# Finding the share of Ta replaced by V at which Ta3NbO10 (Pm) reaches a set volume per atom

Sought is the share of Ta replaced by V that brings the volume per atom of Ta3NbO10 (Pm) to 17.3 Å³, to within 0.1 Å³, as calculated with r2SCAN in VASP. At settings other than 0, 33.3, 66.7 and 100 %, no runs are possible.

At 66.7 %, the first run gives 15.2 Å³. That is too low, and one run alone does not show which way to go, so a second run is made at 0 %. It gives 17.3 Å³. The search therefore ends here, after two runs, with a result close enough to 17.3 Å³.